Which of 15 crystals of space group Pc that contain oxygen has a formation energy of -1.851 eV/atom, to within 0.060 eV/atom? To answer this, the formation energy is calculated with PBE+U in VASP 6.6.1 for one candidate at a time.

Each candidate is listed below with its mean atomic mass, which does not need to be calculated.

```
candidate   mean atomic mass (u)
NiAg2PtO4                  66.69
NaCoGe3O8                  32.91
VMoSb2O8                   43.20
NiAg2GeO4                  51.38
MnCu2GeO4                  39.83
V3O5F                      27.98
Tl2CoSiO4                  69.97
Na2NiSiO4                  24.59
Cs2K4Mn2O7                 42.94
FeAg2SiO4                  45.46
Cs6TiVO7                   67.22
Ca2FeNi3O8                 31.43
Co3RhO6                    37.57
Al3FeO6                    23.28
V2Ag3AuO6                  59.87
```

The choice is guided by a trend in earlier results for crystals of space group Pc that contain oxygen: those with a higher mean atomic mass mostly show a higher formation energy. Cs6TiVO7 is calculated first and gives -2.293 eV/atom. Being too low, this value points to a crystal with a higher mean atomic mass. Tl2CoSiO4, with 69.97 u, is calculated next and gives -1.899 eV/atom. This identifies the crystal sought, and the search concludes after two runs.